Finding the pressure that gives TiH2 (I4/mmm) a chosen Fermi velocity

We look for the pressure at which the Fermi velocity of TiH2 (I4/mmm) reaches 2.86 ×10⁵ m/s within 0.02 ×10⁵ m/s, and answer this with PBEsol calculations in the unnamed code. The available settings are 0, 2.5, 5 and 7.5 GPa, and no others.

Our first run uses 0 GPa and returns 2.50 ×10⁵ m/s. A first result below the target at the outermost setting leaves only one direction open. The search therefore turns to 2.5 GPa and finds 2.62 ×10⁵ m/s. From a linear estimate through the last two runs, the target lies at about 7.5 GPa. The closest setting we can use is 7.5 GPa, which gives 2.86 ×10⁵ m/s. With this value inside the tolerance, no further run is needed.

For reference, the table below collects every run from the preceding paragraphs in chronological order.

```
pressure (GPa)	mean Fermi velocity (×10⁵ m/s)
0	2.50
2.5	2.62
7.5	2.86
```